This section seeks the strain along [001] under uniaxial stress at which Mg4Zn3O7 (Cm) attains a volume per atom of 9.18 Å³, to within 0.02 Å³, using rigid-ion Morse as implemented in LAMMPS. Calculations are available only at -3, -1.5, 0, +1.5 and +3 %, so the answer can be given only in terms of these settings.

The first run, at 0 %, gives 9.32 Å³.

It is established that stretching a crystal usually gives it more volume. As the value found up to this point is too high, the search continued at -1.5 %, where the calculation gave 9.25 Å³.

From a straight line through the last two results, the target should be reached at about -3.0 %, and the run at the nearest available setting, -3 %, yields 9.18 Å³.

The result is thus within the tolerance, which concludes the search after three runs.